Our task is to find, among 11 crystals of space group P2/m, a crystal whose density is 9.8 g/cm³, within 0.3 g/cm³. Each candidate is calculated in turn with PBE, using SIESTA 5.4.2.

The table below lists the mean atomic mass of each candidate, which is already known.

| candidate | mean atomic mass (u) |
|---|---|
| Ir2RuWO8 | 66.45 |
| Mg5Al | 24.75 |
| HfTiNbVN4 | 53.28 |
| Y2ScAlN4 | 38.22 |
| HfTiTaNbN4 | 69.53 |
| Mg4TeSeS2 | 45.99 |
| Hf2TiWN4 | 80.59 |
| TiTa2VO8 | 49.06 |
| CuAu3Sn4 | 141.16 |
| MgZn4CdO6 | 41.19 |
| CoCu2Ag | 73.47 |

Earlier results for crystals of space group P2/m show that those with a higher mean atomic mass mostly have a higher density. We use this to guide the choice. First we calculate Y2ScAlN4 and find 5.1 g/cm³. We fall short of the target, so the next candidate is Hf2TiWN4, with a higher mean atomic mass of 80.59 u. Its result is 12.3 g/cm³. Joining the last two results by a straight line, we expect the target at a mean atomic mass near 65.88 u. The closest remaining candidate is Ir2RuWO8 (66.45 u), which gives 10.0 g/cm³. This value is within the tolerance, so this crystal is the one we wanted.